### Which strain along [001] under uniaxial stress gives Cd6TeSe3S2 (Pm) the wanted transverse strain

Which strain along [001] under uniaxial stress puts the transverse strain of Cd6TeSe3S2 (Pm) at -0.51 %, allowing 0.05 % either way? Runs with r2SCAN in VASP provide the answer. The calculations could be run only at -1.6, -0.8, +0.8 and +1.6 %.

At +0.8 %, the first calculation yields -0.24 %.

The result is too high. Basic physics says that a crystal that is stretched in one direction usually shrinks across it. This makes +1.6 % the sensible next setting. It returns -0.49 %. The value falls within the tolerance. With two runs, the search is complete.